# The density of Al5C3N (P6_3/mmc) as a function of strain along [0001] under uniaxial stress

To establish the strain along [0001] under uniaxial stress that gives Al5C3N (P6_3/mmc) a density of 3.063 g/cm³, within 0.004 g/cm³, a series of PET-MAD-S 1.6 calculations is run in UPET. Calculations are available only at -2, -1, 0, +1 and +2 %.

Initially, a run is made at -1 %. It returns 3.082 g/cm³.

Because stretching a crystal usually lowers its density, a value that is too high points to 0 % as the next setting. This run gives 3.060 g/cm³. The value is thus close enough to the target of 3.063 g/cm³, and the search concludes.